At which pressure does the lattice parameter a of CaSn2PbO6 (P4/mmm) reach 3.9715 Å, within 0.0060 Å? Calculations with PBEsol in Quantum ESPRESSO 7.5 answer this. Calculations can be done at 0, 5, 10, 15 and 20 GPa and at no other setting.

The search begins at 0 GPa, with a result of 4.0461 Å. It is known that pressure usually shortens the lattice parameters. With the current value too high, the search continues at 10 GPa, which yields 3.9739 Å. This agrees with 3.9715 Å to within the tolerance, and the search is complete.